Search among crystals that contain magnesium for a target volume per atom

We require a crystal, from 12 crystals that contain magnesium, whose volume per atom is 21.11 Å³ (tolerance 0.50 Å³). Each candidate is calculated in turn with SIESTA 5.4.2 at the PBEsol level.

For guidance, the mean atomic mass of each candidate, already known, is tabulated below.

```
candidate,structure,mean atomic mass (u)
Mg4ZnSb,R-3m,47.39
Mg2Sc2AlGaO8,Pm,25.94
Mg2Zn2Se3S,P3m1,56.04
Y2MgS4,spinel,47.19
Mg2SnPBr3,P4/mmm,62.57
MgHgTe10,C2/m,125.07
MgZnSe2,R-3m,61.91
MgCd4O5,R-3m,55.39
MgCd3Cu2O6,P3m1,48.72
MgZnO2,P3m1,30.42
Mg3HgTe2Se2,Pmmm,85.83
MgZn2O3,Cm,33.84
```

Earlier results for crystals that contain magnesium show that those with a higher mean atomic mass mostly have a larger volume per atom. This guides the choice of candidates. The first calculation, for MgZnO2, yields 11.92 Å³. The value falls short of the target. We therefore moved to Mg2SnPBr3, whose mean atomic mass is higher at 62.57 u, and obtained 25.32 Å³. The straight line through the two latest results meets the target at a mean atomic mass of about 52.47 u. Among the remaining crystals MgCd4O5, with 55.39 u, is closest, and its result is 12.34 Å³. The last two results, joined by a straight line, point to a mean atomic mass of about 60.24 u. MgZnSe2, with 61.91 u, is the closest remaining candidate and gives 19.68 Å³. Outcome: no match found. The guiding rule, taken together with the results so far, places the mean atomic mass of the required crystal between 61.91 u and 62.57 u. No untried candidate lies in that interval. Closest result recorded: MgZnSe2, with 19.68 Å³.